For NbFeS4 (P-6m2), the mean nearest-neighbour distance should be 2.359 Å, within 0.001 Å. Which biaxial strain in the (0001) plane gives this? PBE+D3(BJ) calculations in GPAW are used to find out. We can run the calculation at -1.5, -0.75, 0, +0.75 and +1.5 % only.

We begin at 0 % and get 2.370 Å. So far the value is too high. Since stretching a crystal usually moves its atoms apart, we move to -1.5 %. The result is 2.359 Å. This meets the target 2.359 Å. No further runs are needed.